# Choosing from crystals that contain boron on the basis of band gap

The task is to find, among 11 crystals that contain boron, one with a band gap of 0.752 eV to within 0.090 eV. Candidates are calculated one by one with PW91 in SIESTA. For each candidate, the mean nearest-neighbour distance has already been calculated. The values are as follows.

```
candidate   structure  mean nearest-neighbour distance (Å)
AlBPN            P3m1                               1.7846
ScAl2BN4           Pm                               1.7785
BAs         rock salt                               2.3298
AlInB2N4         P3m1                               1.6904
Ni3B             R-3c                               1.9306
Al2In3BN6        P31m                               1.8389
AlBP2             R3m                               2.1208
InBP2           P-4m2                               2.2053
Sc9InSn2B3      P-3m1                               2.5211
B2PN              R3m                               1.7008
BN           wurtzite                               1.5707
```

Within crystals that contain boron, earlier work shows that a smaller band gap is mostly found together with a larger mean nearest-neighbour distance, and candidates are chosen accordingly.

The first calculation, for Ni3B, yields 0.000 eV. The result falls short of the target. The next candidate is therefore AlBPN, whose mean nearest-neighbour distance is smaller at 1.7846 Å, and it yields 1.366 eV. Linear estimation from the last two results points to a mean nearest-neighbour distance near 1.8502 Å. Al2In3BN6, whose mean nearest-neighbour distance is 1.8389 Å, is the closest left, and it gives 0.804 eV. The crystal sought is Al2In3BN6: its value of 0.804 eV meets the target of 0.752 eV, reached after three runs.